At which strain along [100] under uniaxial stress does SnSiO4 (P2_1/c) reach a band gap of 1.99 eV, within 0.01 eV? This is determined by calculations with LDA in SIESTA 5.4.2. The permitted settings are -1, 0, +1 and +2 %. No other values can be requested.

At 0 %, the first calculation yields 1.93 eV. Too low. To find the direction, the next run is made at +2 %, giving 1.81 eV. A linear estimate based on the last two runs gives -1.0 %. The closest available setting is -1 %. It yields 1.99 eV. This is within the tolerance, and the search ends.